Goal: find a crystal among 10 crystals that contain palladium with a maximum instantaneous d-shell moment of 1.85 μB ± 0.08 μB. Each candidate gets its own PBEsol+DMFT run in w2dynamics. These runs start from structures that PBEsol had already relaxed. DMFT describes the paramagnet at 600 K.

For each candidate, the maximum lasting d-shell moment from earlier calculations is as follows.

| candidate | max. lasting moment of a d shell (μB) |
|---|---|
| HfAlPd2 (I4/mmm) | 0.020 |
| PdSnCl6 (R-3) | 1.166 |
| Co2PdPt (Pmmm) | 1.557 |
| Fe2CoNi4Pd (P4/mmm) | 2.562 |
| CoCuPdPt (Pmmm) | 1.803 |
| AgPd3 (Cmmm) | 0.094 |
| Pd2Si (antifluorite) | 0.020 |
| CoNiPd4 (P4/nmm) | 1.886 |
| CrPd3 (Cu3Au type) | 4.143 |
| PdSnH6 (R-3) | 0.000 |

The choice leans on earlier results for crystals that contain palladium, where a larger maximum lasting d-shell moment has mostly meant a larger maximum instantaneous d-shell moment. PdSnH6 goes first and comes out at 0.78 μB. That's too low, so next is a crystal with a larger maximum lasting d-shell moment: PdSnCl6, at 1.166 μB. It gives 1.40 μB. A linear estimate from the two most recent results suggests a maximum lasting d-shell moment of approximately 2.012 μB. The nearest remaining candidate is CoNiPd4, with 1.886 μB, which yields 2.02 μB. The last two results, joined by a straight line, point to a maximum lasting d-shell moment of about 1.689 μB. Among the candidates left, CoCuPdPt is nearest, with 1.803 μB, and gives 1.97 μB. Too high. Going to a smaller maximum lasting d-shell moment, I picked Co2PdPt (1.557 μB), which gives 1.88 μB. This crystal fits the target of 1.85 μB. The search ends here.